Among 11 crystals with the cubic perovskite structure, one with a net spin moment per atom of 0.26 μB is sought. The tolerance is 0.02 μB. Calculations run one by one with the unnamed code and PBEsol. The following table shows the mean nearest-neighbour distance for each candidate. The values come from earlier calculations.

```
candidate  mean nearest-neighbour distance (Å)
RuPbO3                                    2.13
PaBaO3                                    2.40
RbMnF3                                    2.28
TiBiO3                                    2.12
KFeF3                                     2.21
PrVO3                                     2.06
CaNiF3                                    2.19
VAlO3                                     1.94
BiFeO3                                    2.05
KCoF3                                     2.18
KMnF3                                     2.25
```

Earlier results for crystals with the cubic perovskite structure show a trend. Those with a larger mean nearest-neighbour distance mostly have a smaller net spin moment per atom. This guides the choice of candidate.

Candidate one is RbMnF3. The calculated value is 0.00 μB. The target is higher. Hence RuPbO3 is tried, whose mean nearest-neighbour distance is smaller at 2.13 Å. Its value is 0.24 μB. The crystal matches the target within the tolerance. No further candidates are needed.